The question addressed here is what pressure gives B6P (R-3m) a mean nearest-neighbour distance of 1.743 Å, allowing a deviation of 0.001 Å. It is answered by calculations with LDA in Quantum ESPRESSO 7.5. Results can be obtained at 0, 1.5, 3 and 4.5 GPa, but not at intermediate or further settings.

The first run, at 0 GPa, gives 1.751 Å.

The result up to this point is too high. Given that pressure usually brings the atoms closer together, the setting 1.5 GPa is taken next, and it gives 1.747 Å.

A linear estimate from the last two results places the target near 3.0 GPa, so the next run is made at 3 GPa, yielding 1.743 Å.

The tolerance is satisfied with this run, which concludes the search after three runs.